We want the pressure at which the lattice parameter a of ScTiN2 (P4/mmm) reaches 3.037 Å, within 0.003 Å. r2SCAN calculations in VASP 6.6.1 answer this. We can run the calculation only at 0, 5, 10 and 15 GPa.

The first run, at 0 GPa, gives 3.091 Å. Physics points the way here: pressure usually shortens the lattice parameters. With the value too high, we pick 5 GPa. The result is 3.071 Å.

The last two runs give a linear estimate of about 13.5 GPa. We choose 15 GPa, the closest setting, and find 3.036 Å. This lies within the tolerance of the target, so the search ends.